Task: find the share of Y replaced by Lu at which the mean nearest-neighbour distance of YB2 (P6/mmm) reaches 2.124 Å, within 0.003 Å. We answer this with PBEsol calculations in VASP. Pick the setting from this list: 0, 33.3, 66.7 and 100 %. Other values cannot be run.

At 100 %, the first run gives 2.106 Å. The first run used the setting at one end of the range, and its value is too low. Only settings on one side are left. The next run uses 66.7 %. It gives 2.116 Å. A linear estimate from the last two runs gives about 40 %. The nearest setting available is 33.3 %. There we get 2.125 Å. The result is within the tolerance. The search is done.

The table below lists all runs in the order in which they were made.

| share replaced (%) | mean nearest-neighbour distance (Å) |
|---|---|
| 100 | 2.106 |
| 66.7 | 2.116 |
| 33.3 | 2.125 |